Reaching a set transverse strain in Al2GaInO6 (R3) by changing the strain along [0001] under uniaxial stress

For Al2GaInO6 (R3), which strain along [0001] under uniaxial stress brings the transverse strain to 0.24 %, within 0.05 %? We calculate it with SevenNet-l3i5, using SevenNet 0.13.0. The available runs are at -2.4, -1.2, +1.2 and +2.4 % only.

Starting from +1.2 %, we obtain -0.22 %. The current value is too low, and a crystal that is stretched in one direction usually shrinks across it. So the next run uses -2.4 %. The result is 0.48 %.

A linear estimate through the last two runs points to about -1.2 %. We run the nearest setting, -1.2 %, and obtain 0.24 %. The result matches 0.24 % within the tolerance, which ends the search after three runs.